# Target mean nearest-neighbour distance in crystals of space group Cmmm

The task is to identify which of 13 crystals of space group Cmmm has a mean nearest-neighbour distance within 0.0300 Å of 2.1996 Å, calculating the mean nearest-neighbour distance with PBEsol in ABINIT for one candidate at a time. The mean atomic mass of each candidate, known beforehand, is listed here.

| candidate | mean atomic mass (u) |
|---|---|
| Ti4C3O | 30.44 |
| GeSnO4 | 42.56 |
| LaTaO4 | 63.98 |
| Bi4TeSeO4 | 110.65 |
| Mg7ZnSe8 | 54.21 |
| ScAlIn2N4 | 44.70 |
| AlGe | 49.81 |
| HfTi3N4 | 47.26 |
| HfSiSn2O8 | 47.67 |
| VW | 117.39 |
| TaAlO4 | 45.32 |
| TiSn3O8 | 44.33 |
| MoSi | 62.02 |

The search draws on a trend seen earlier for crystals of space group Cmmm: a higher mean atomic mass mostly comes with a larger mean nearest-neighbour distance. The search begins with MoSi, which gives 2.5188 Å. Above target, so the search moves to GeSnO4, with a lower mean atomic mass (42.56 u), and obtains 1.9285 Å. A linear estimate from the last two results points to a mean atomic mass near 51.50 u. The closest remaining candidate is AlGe, at 49.81 u, with 2.8187 Å. From a straight line through the last two points, the target lies at a mean atomic mass of about 44.77 u, so ScAlIn2N4, the nearest remaining candidate at 44.70 u, is next and gives 2.1841 Å. With this result the crystal in question is found, after four runs.